Locating the biaxial strain in its plane at which HfTe5 (single layer) reaches a target work function

Calculations with r2SCAN in GPAW 26.7.0 determine the biaxial strain in its plane at which HfTe5 (single layer) has a work function of 4.396 eV, to within 0.010 eV. The available settings are limited to -1.5, 0, +1.5 and +3 %.

The search begins at 0 %, with a result of 4.415 eV.
The value is too high, and one run does not show the direction. A second run at +1.5 % gives 4.547 eV.
Moving the other way, to -1.5 %, gives 4.366 eV.
The search stops with no accepted setting. The results for -1.5 % and 0 %, which are neighbouring settings, enclose the target of 4.396 eV, but both miss the tolerance. 0 % gives the nearest value, 4.415 eV. A linear estimate places the target near -0.6 %.